Which of 13 crystals of two elements has a longitudinal speed of sound of 5.898 km/s, within 0.100 km/s? To answer this, we calculated the longitudinal speed of sound of the candidates one at a time, with MACE-MPA-0 in MACE.

As a starting point, the volume per atom of each candidate, obtained in earlier calculations, is given in the table below.

| candidate | volume per atom (Å³) |
|---|---|
| Si5Ge9 (R3m) | 22.195 |
| Ni4Re (I4/m) | 11.685 |
| Hf3Al5 (Pmmm) | 17.886 |
| Mo3Ge (Pm-3n) | 15.324 |
| Al3Ag (P4/mmm) | 16.677 |
| GaPt7 (Fm-3m) | 15.460 |
| Co3Pd (R-3m) | 12.216 |
| Ti5Ni3 (P4/mmm) | 14.483 |
| NaBr (rock salt) | 27.587 |
| YSb (rock salt) | 30.069 |
| CrSi2 (P6_422) | 11.896 |
| Co3Pd2 (I4/mmm) | 12.932 |
| GeO2 (I-42d) | 17.098 |

Among crystals of two elements, a larger volume per atom has generally gone together with a lower longitudinal speed of sound in earlier results, so the search was steered accordingly.

A first calculation, for Co3Pd, yielded a longitudinal speed of sound of 5.727 km/s. Since the value lay below the target, the next candidate was Ni4Re, which has a smaller volume per atom of 11.685 Å³, and its calculation returned 5.928 km/s. That matches the target of 5.898 km/s, and the search was complete.